**The strain along [1-100] under uniaxial stress at which TiMoN2 (P-6m2) reaches a target density**

Runs with PET-OMat-S in UPET are used to find the strain along [1-100] under uniaxial stress at which TiMoN2 (P-6m2) has a density of 7.38 g/cm³, to within 0.01 g/cm³. Calculations are available only at the following settings: -2.4, -1.2, 0, +1.2 and +2.4 %.

The first setting tried is +1.2 %, and the value there is 7.25 g/cm³.

The next run uses −1.2 % and gives 7.34 g/cm³. This choice follows from the value so far being too low, since stretching a crystal usually lowers its density.

A linear estimate from the last two runs puts the target at about −2.3 %. The closest setting available is −2.4 %, and it gives 7.38 g/cm³.

The result agrees with the target of 7.38 g/cm³ within the tolerance, so the search stops here.

The table below lists every run described above, in the order in which it was carried out.

```
strain (%)	density (g/cm³)
1.2	7.25
-1.2	7.34
-2.4	7.38
```